At which biaxial strain in the (001) plane does the band gap of Li2AlGaO4 (C2/m) reach 6.91 eV, within 0.01 eV? Calculations with PBE0@PBE in GPAW 26.7.0 answer this. The structures were relaxed with PBE before these calculations. The available settings are limited to -1, 0, +1 and +2 %.

The search begins at 0 %, which gives 6.98 eV.

The result lies above the target. The direction is not yet known from a single run. A second run at +2 % gives 6.82 eV.

A straight line through the last two runs reaches the target near +0.9 %. The nearest available setting is +1 %, which gives 6.91 eV.

This lies within the tolerance. The search ends after three runs.